**CoMo2 (fluorite): adjusting pressure to reach a given density of states near the Fermi level**

This entry determines, by PBE calculations in FLEUR, the pressure at which CoMo2 (fluorite) attains a density of states near the Fermi level of 1.221 states/eV per atom within 0.007 states/eV per atom. The structures used here had been relaxed beforehand with PBEsol, not with the method of the calculations themselves. Only the settings 0, 4, 8 and 16 GPa are open to calculation.

A first calculation at 0 GPa yields 1.297 states/eV per atom. The first run used a setting at one end of the available range, and its result was too high. Only the settings on one side of it are left, so I run 8 GPa next. It gives 1.223 states/eV per atom. This result lies close enough to 1.221 states/eV per atom, and the search ends after two runs.